# Target lattice parameter a: a search over crystals of the ReO3 type that contain fluorine

The aim is to find, among 8 crystals of the ReO3 type that contain fluorine, one with a lattice parameter a of 4.623 Å (tolerance 0.020 Å). Each candidate is calculated in turn with PBEsol in GPAW 26.7.0. Each candidate with its known mean atomic mass:

```json
[
  {"candidate": "YF3", "mean atomic mass (u)": 36.5},
  {"candidate": "LaF3", "mean atomic mass (u)": 49.0},
  {"candidate": "InF3", "mean atomic mass (u)": 43.0},
  {"candidate": "LuF3", "mean atomic mass (u)": 58.0},
  {"candidate": "AlF3", "mean atomic mass (u)": 21.0},
  {"candidate": "TiF3", "mean atomic mass (u)": 26.2},
  {"candidate": "ScF3", "mean atomic mass (u)": 25.5},
  {"candidate": "FeF3", "mean atomic mass (u)": 28.2}
]
```

Following earlier results for crystals of the ReO3 type that contain fluorine, in which a higher mean atomic mass mostly came with a larger lattice parameter a, the choice is made accordingly. The search begins with YF3, at 4.314 Å. Since the value is too low, we pick LaF3 with its higher mean atomic mass (49.0 u) and obtain 4.636 Å. That is within tolerance. This crystal is the one looked for, and the search ends.